The following question is considered: at which thickness of a film with (001) faces is a work function of 3.79 eV obtained for ZrTe (Pnma), within 0.01 eV? It is answered by calculations with PBE in GPAW 26.7.0. The settings open to calculation are restricted to 3.5, 7, 10.5 and 14 Å.

A first calculation is made at 7 Å, giving 3.83 eV.

This value is too high. Since a single run does not show in which direction to proceed, a second run is made at 10.5 Å. It gives 3.79 eV. This is within the tolerance, and the search ends.